### Screening gallium-doped crystals for a target substitution energy

Which of the 14 gallium-doped crystals has a substitution energy of 1.101 eV, to within 0.060 eV? The substitution energy is calculated for one candidate at a time with PBE in VASP.

For reference, the table below lists the distance to the site's neighbours of every candidate, taken from earlier calculations.

```
candidate   crystal structure                                                              defect  mean distance to neighbours (Å)
MgZnO2                   R-3m  Ga-doped, +1% biaxial strain in the (0001) plane, cell of 28 atoms                           2.1099
SiGe5N8                    Pm                                          Ga-doped, cell of 28 atoms                           1.9090
HfSn3O8                  P2/m                                          Ga-doped, cell of 24 atoms                           2.0281
Ba2TiSnO6               Fm-3m                                          Ga-doped, cell of 40 atoms                           2.0816
Sn2Pb3SeS4                 Cm                                          Ga-doped, cell of 30 atoms                           2.9014
Si4GeC3                 I-42m                                          Ga-doped, cell of 32 atoms                           2.0824
AlIn                     R-3m                                          Ga-doped, cell of 32 atoms                           3.0707
CuAuSnBi                 P3m1                                          Ga-doped, cell of 36 atoms                           2.7821
Si3N4                   Fd-3m                                          Ga-doped, cell of 28 atoms                           1.9120
Si3Ge3N8                 R-3m                                          Ga-doped, cell of 28 atoms                           2.0384
SnSiO4                 C222_1                                          Ga-doped, cell of 24 atoms                           1.8505
GeSn3O8                  Immm                                          Ga-doped, cell of 24 atoms                           2.0284
Ge2SnTeSe2               P3m1                                          Ga-doped, cell of 24 atoms                           2.8100
Al4AsP3                   R3m                                          Ga-doped, cell of 32 atoms                           2.4035
```

The search draws on a trend seen in earlier results for gallium-doped crystals, where a larger distance to the site's neighbours mostly comes with a lower substitution energy.

The search starts with Ga-doped Ge2SnTeSe2. Its substitution energy comes out at 0.202 eV. The result lies below the target. We therefore move to a smaller distance to the site's neighbours and try Ga-doped Al4AsP3 (2.4035 Å), which gives 0.438 eV. As the value falls short of the target, a crystal with a smaller distance to the site's neighbours is chosen next. This is Ga-doped Si3Ge3N8, at 2.0384 Å, and the result is 0.846 eV. The last result is short of the target, so the search moves to Ga-doped SiGe5N8, which has a smaller distance to the site's neighbours (1.9090 Å). It returns 0.753 eV. This goes against expectation: Ga-doped SiGe5N8 brings the value further from the target, so factors other than the distance to the site's neighbours play a part. The search proceeds. Since the value is too low, Ga-doped SnSiO4 is tried next because of its smaller distance to the site's neighbours of 1.8505 Å. Its result is 1.061 eV. As this falls within the tolerance, the search ends with this crystal after five runs.